We want to find the pressure that brings the minimum direct gap of H2C3S2 (P2_1/c) to 0.960 eV, with a tolerance of 0.020 eV, using rVV10 calculations in the unnamed plane-wave code. In this exercise the calculations can be carried out only at the settings 0, 1.5, 3, 4.5 and 6 GPa, so the answer must be chosen from among these values.

Our first run is made at 0 GPa, and it gives 1.228 eV. The first run sat at the very edge of the available settings, and its value came out too high. That leaves only one direction in which to move, so the next run uses 3 GPa. The result is 0.962 eV. Since this is close enough to the target of 0.960 eV, no further runs are needed.